This search varies the pressure for Sc2GaPt8Sb (R3m). The target lattice parameter c is 25.82 Å, within 0.04 Å. Each run is a calculation with PBEsol in VASP 6.6.1. The available settings are 0, 3, 6 and 12 GPa. No other setting can be run.

The search starts at 0 GPa. The result is 26.09 Å.

The value so far is too high. Since pressure usually shortens the lattice parameters, the next setting is 6 GPa. It gives 25.71 Å.

The last two runs define a straight line. It meets the target near 4.3 GPa. The closest setting is 3 GPa, which gives 25.89 Å.

The search ends without a match. The target 25.82 Å lies between the results for 3 GPa and 6 GPa. These are neighbouring settings. Both results miss the tolerance. Setting 3 GPa comes closest, at 25.89 Å. Linear interpolation gives about 4.2 GPa.